The question is at which strain along [001] under uniaxial stress the mean nearest-neighbour distance of SrCaO4 (I422) comes to 1.842 Å to within 0.001 Å. It is answered by calculations with PBEsol in the unnamed code. Only the settings -1.5, 0, +1.5 and +3 % are available for the calculations.

An initial run at 0 % returns 1.832 Å. At this stage the result is too low, and stretching a crystal usually moves its atoms apart. Setting +3 % is therefore run next. It gives 1.842 Å. This meets the target of 1.842 Å: at +3 % the result is 1.842 Å, after two runs in all.